I looked for the pressure at which the band gap of SnS2 (CdI2 type) hits 1.03 eV (tolerance 0.01 eV), using PBE+D3(BJ) in ABINIT. Runs are only available at 0, 0.5, 1 and 1.5 GPa.

At 1 GPa the result is 1.08 eV. That is too high, and one run doesn't tell which way to go, so I tried 0.5 GPa: 1.15 eV.

A straight line through the last two runs reaches the target at about 1.36 GPa. The nearest available setting is 1.5 GPa, which gives 1.03 eV. That meets the target of 1.03 eV within the tolerance, so no further runs are needed.

For reference, here are all the runs in the order they were made.

| pressure (GPa) | band gap (eV) |
|---|---|
| 1 | 1.08 |
| 0.5 | 1.15 |
| 1.5 | 1.03 |